To find which of 11 crystals that contain phosphorus has a density of 4.28 g/cm³ within 0.10 g/cm³, we run PBEsol calculations in the unnamed code, one candidate at a time. The mean atomic mass is already known for each candidate and is listed below.

```
candidate     structure  mean atomic mass (u)
GaAu5P           P4/mmm                   155
ZnSnAsP             R3m                    72
Al3GaIn2P6        P-4m2                    47
AlGa4SbAs3P          Cm                    68
Al5AsP4            Imm2                    33
AlIn3P4              Cm                    62
Li3PS4            I-42m                    23
AlAsPN             Pmm2                    37
Ag10P2S8I3Cl         Cm                    76
Al5As2PN2           R3m                    34
In5BP6               Cm                    64
```

Earlier results for crystals that contain phosphorus show that those with a higher mean atomic mass mostly have a higher density, which helps guide the choice here.

Starting with Al5AsP4, the calculation gives 2.65 g/cm³.

The last result is too low, which points to a crystal with a higher mean atomic mass. For Al3GaIn2P6, with 47 u, we get 3.57 g/cm³.

A linear estimate through the two most recent results gives a mean atomic mass of about 58 u. Of the candidates still available, AlIn3P4 lies nearest at 62 u, and its result is 4.28 g/cm³.

That makes it the crystal the search was after, and it ends after three runs.